This search seeks the pressure for which NaInSe2 (R-3m) has a Young's modulus of 68 GPa, with a tolerance of 1 GPa. Each run is a PBEsol calculation performed in Quantum ESPRESSO. Within this study, a crystal can be evaluated at 0, 1, 2 and 4 GPa only.

At 0 GPa, the initial calculation yields 63 GPa. The initial calculation was made at an extreme setting and produced a value below the target. This leaves only settings on one side, and the search proceeds to 1 GPa, for which the result is 68 GPa. The target of 68 GPa is thereby met within the tolerance, and the search stops here.